This section records a search for the share of S replaced by Te that brings the Poisson's ratio of PbS (rock salt) to 0.257, with a tolerance of 0.001. All runs use PBE in VASP. Calculations are available only at the following settings: 0, 25, 50, 75 and 100 %.

Starting at 0 %, the result is 0.261. With the first value too high at an end of the available range, all remaining settings lie on one side of it. Next comes 50 %, at which the result is 0.253. The last two runs, joined by a straight line, point to about 25 %. The nearest setting that can be used is 25 %, giving 0.257. That is close enough to 0.257, and no further runs are made. In total three runs were needed.

The following table gives each of these runs in turn, in the order in which they were carried out.

| share replaced (%) | Poisson's ratio |
|---|---|
| 0 | 0.261 |
| 50 | 0.253 |
| 25 | 0.257 |